### Biaxial strain in the (001) plane needed for a chosen in-plane stress in Zn3Hg2Te5 (I-4m2)

We look for the biaxial strain in the (001) plane at which Zn3Hg2Te5 (I-4m2) has an in-plane stress of −0.663 GPa, within 0.100 GPa. The runs use SevenNet-l3i5 in SevenNet 0.13.0. The available settings are -3, -1.5, +1.5 and +3 %. No other settings can be run.

A first calculation at +1.5 % returns 0.602 GPa. Because more stretching needs more tensile stress, a result that is too high calls for a move toward −3 %. That run gives −1.289 GPa.

A linear estimate from the last two runs points to about −1.5 %. We run the nearest setting, −1.5 %, and get −0.630 GPa. The result meets the tolerance. We stop here.